This section searches for the pressure that gives GeSb2Se4 (I-4m2) a volume per atom of 26.307 Å³, with a tolerance of 0.040 Å³. All runs use PBE, as implemented in CP2K 2026.2. The available settings are limited to 0, 0.5, 1 and 1.5 GPa.

We start at 0 GPa, which gives 27.068 Å³. The value so far is too high. Since pressure lowers the volume per atom, the next setting is 1 GPa, which gives 26.554 Å³.

A straight line through the last two runs reaches the target at about 1.48 GPa. The nearest available setting is 1.5 GPa, which gives 26.310 Å³. This meets the target of 26.307 Å³ within the tolerance, and no further runs are needed.